The question was which biaxial strain in the (001) plane brings the density of Sr3ZrTi2O9 (P4/mmm) to 5.109 g/cm³, give or take 0.020 g/cm³. I answered it with PET-OMAD-S runs in UPET. We can only run it at -3, -1.5, 0, +1.5 and +3 %.

At 0 %, the result was 5.222 g/cm³. The value is too high. From physics, stretching a crystal usually lowers its density. So the next run uses +3 %. The result is 4.992 g/cm³. Drawing a straight line through the last two points gives about +1.5 %. The closest I could run was +1.5 %, which gave 5.106 g/cm³. This lies within the tolerance of the target. The search took three runs.